For Ta2Nb3C5 (Immm), the strain along [100] under uniaxial stress is sought at which the density equals 10.623 g/cm³ within a tolerance of 0.006 g/cm³. The calculations use PET-OMAD-S in UPET 0.3.1. At settings other than -1.5, -0.75, 0, +0.75 and +1.5 %, no runs could be done.

The search begins at 0 %, where the result is 10.583 g/cm³. The current result is too low, and stretching a crystal usually lowers its density. This fixes the side on which the next setting is chosen. At -1.5 % the calculation gives 10.642 g/cm³. A straight line fitted through the two latest points meets the target near -1.02 %. The closest setting available, -0.75 %, yields 10.611 g/cm³. No available setting meets the tolerance. The target of 10.623 g/cm³ lies between the results for the neighbouring settings -1.5 % and -0.75 %, of which -0.75 % comes closer, at 10.611 g/cm³. A straight line through the two results reaches the target near -1.04 %.